## Biaxial strain in the (0001) plane needed for a chosen mean nearest-neighbour distance in ScAuSi (P-6m2)

This search finds the biaxial strain in the (0001) plane for which the mean nearest-neighbour distance of ScAuSi (P-6m2) equals 2.591 Å within 0.001 Å. Calculations: PBEsol, GPAW. The available settings are -1.5, -1, -0.5 and 0 %. No other settings can be run.

We start at 0 %. The result is 2.601 Å. Because stretching a crystal usually moves its atoms apart, a result that is too high calls for a move toward -1 %. That run gives 2.582 Å. From the last two runs, a straight line hits the target at roughly -0.53 %. At -0.5 %, the closest setting, the result is 2.592 Å. That is close enough to 2.591 Å. The search stops after three runs.